Which strain along the line at right angles to a shortest lattice vector under uniaxial stress brings the ionisation energy of GaTe (single layer) to 5.21 eV, within 0.01 eV? The answer is sought with PBEsol in VASP 6.6.1. Calculations are available only at the following settings: 0, +1, +2 and +4 %.

The search begins at 0 %, with a result of 4.98 eV.

Starting at an extreme setting gave a value below the target. The remaining candidates therefore all lie on one side, and +2 % is tried next. The result is 5.10 eV.

From the last two runs, a linear estimate gives about +3.8 %. The closest available setting, +4 %, yields 5.21 eV.

That falls within the tolerance, which ends the search. It took three runs in total.